Among 10 crystals that contain zinc, the search looks for one whose density comes to 5.75 g/cm³, give or take 0.20 g/cm³, calculating candidates one by one with PET-OMat-S in UPET. Each candidate comes with a known mean atomic mass, collected in the table below.

```
candidate          mean atomic mass (u)
TiZnSn (P6_3/mmc)                    77
Zn3Al3As2PS3 (Cm)                    46
ZnInNiSb (P3m1)                      90
HgZnTe2 (P-4m2)                     130
ZnIn2SnP4 (Pmm2)                     67
KLiZnS2 (I-4m2)                      35
Sc2ZnPd (Heusler)                    65
Mg3MnZnCdO6 (Cm)                     33
MgZn2CdSe2S2 (P2)                    61
ZnCoTe2 (P-3m1)                      95
```

Past results for crystals that contain zinc suggest that a higher mean atomic mass mostly comes with a higher density. The search leans on that tendency when picking candidates.

The search starts with Zn3Al3As2PS3, which gives 3.57 g/cm³.

That is too low, so the next candidate should have a higher mean atomic mass: TiZnSn, with 77 u. It gives 7.10 g/cm³.

Drawing a straight line through the two latest results suggests a mean atomic mass of roughly 65 u. The nearest remaining candidate is Sc2ZnPd, at 65 u, which yields 5.87 g/cm³.

That is within the tolerance, so this crystal is the one the search was looking for, found after three runs.